## Screening crystals of the CdI2 type for a target Fermi velocity

This search goes through 11 crystals of the CdI2 type, calculating the Fermi velocity of each in turn with PBEsol in VASP, until one reaches 4.6 ×10⁵ m/s within 0.2 ×10⁵ m/s.

Known values of the mean nearest-neighbour distance, from earlier calculations, for each candidate:

```
candidate  mean nearest-neighbour distance (Å)
In2Ni                                   2.6221
PtTe2                                   2.6949
W2N                                     2.1595
Co2Pd                                   2.4572
Co2Ru                                   2.4697
TaMo2                                   2.7350
SnTe2                                   3.0301
Ag2Pt                                   2.7927
Cr2C                                    1.9361
CoIr2                                   2.5587
Al2Ga                                   2.8481
```

Among crystals of the CdI2 type, earlier results show that a larger mean nearest-neighbour distance mostly goes with a higher Fermi velocity, and the choice follows this.

The first candidate is Ag2Pt, and its Fermi velocity comes out as 9.0 ×10⁵ m/s. Too high. Turning to a smaller mean nearest-neighbour distance, the next candidate is Co2Pd (2.4572 Å), which gives 3.8 ×10⁵ m/s. Linear estimate: a mean nearest-neighbour distance near 2.5088 Å. The closest remaining candidate is Co2Ru at 2.4697 Å, which yields 3.3 ×10⁵ m/s. Against expectation, Co2Ru lands further from the target. Clearly mean nearest-neighbour distance alone does not decide, and the search continues. With the value too low, CoIr2 is tried next for its larger mean nearest-neighbour distance of 2.5587 Å. Result: 4.6 ×10⁵ m/s. The search ends here, after four runs: this crystal meets the target, 4.6 ×10⁵ m/s.